# Finding one of the crystals of space group R3 with the wanted effective hole mass

We have been working through 15 crystals of space group R3 to find one with an effective hole mass of 2.057 mₑ, within 0.100 mₑ, by calculating the effective hole mass of each candidate in turn with r2SCAN in VASP. The table below lists the band gap of the candidates, taken from calculations carried out earlier.

```
candidate   band gap (eV)
NaHf2BiO6           3.670
Ge7Te6Se            0.614
Al2Ga3InN6          2.452
SnSbPS6             0.482
LuScO3              4.877
Ga5BN6              2.768
Sc3In3WO12          3.344
Si5Ge2SnC4          0.822
Al3GaO6             5.739
Ag6SbPSe6           1.083
Al5BN6              5.128
Ti2ZnGeO6           1.638
In5BN6              0.449
ScAlSnPbO6          2.809
Cd3Se2S             1.188
```

For crystals of space group R3, previous results indicate that the effective hole mass tends to be larger where the band gap is larger, and the choice of the next candidate followed this trend. We began with NaHf2BiO6 and obtained an effective hole mass of 2.816 mₑ. Since the value lay above the target, the next candidate was Ga5BN6, which has a smaller band gap of 2.768 eV, and its calculation returned 0.588 mₑ. A straight line through the last two results puts the target at a band gap of about 3.363 eV. Of the remaining candidates, Sc3In3WO12 comes nearest with 3.344 eV, and it gave 1.909 mₑ. Taken together, the results so far and the rule that guided the search place the wanted crystal at a band gap between 3.344 eV and 3.670 eV, yet none of the untried candidates falls in that range, so the search ends here without a match. The closest result was that of Sc3In3WO12, at 1.909 mₑ.